Searching crystals of space group P2/m for a chosen density

One by one, 17 crystals of space group P2/m are calculated with r2SCAN in VASP 6.6.1, with the goal of finding a density of 15.5 g/cm³ within 0.4 g/cm³. Each candidate's mean atomic mass, known beforehand, appears in the table below.

| candidate | mean atomic mass (u) |
|---|---|
| WTeO6 | 50.9 |
| Co2CuPdO4 | 44.0 |
| Ti3Nb2Ru5 | 83.5 |
| TiTaNb2Re4 | 144.9 |
| Cd8SeS7 | 75.2 |
| Zr2HfTiN4 | 58.1 |
| TaNb2In | 120.4 |
| Al3SbAs2 | 58.8 |
| Cd4SiSnO8 | 51.7 |
| GaInAg2O4 | 58.0 |
| Bi4S3O3 | 98.0 |
| HfTiRu2O8 | 46.4 |
| CaZn2N2 | 39.8 |
| Ca2Mg4Se3S3 | 42.5 |
| HfW2N3 | 98.0 |
| Zr4SiN3 | 54.4 |
| YSc5N6 | 33.1 |

For crystals of space group P2/m, earlier results indicate that the density is mostly higher where the mean atomic mass is higher. This relation helps in choosing which candidate to try.

The first candidate is Cd8SeS7, and its density comes out as 6.0 g/cm³. Being below the target, this result leads us to TaNb2In, which has a higher mean atomic mass of 120.4 u. The calculation returns 10.3 g/cm³. This is too low, so a crystal with a higher mean atomic mass is chosen next: TiTaNb2Re4, with a mean atomic mass of 144.9 u. It gives 15.2 g/cm³. This crystal is therefore the one being looked for, and the search stops.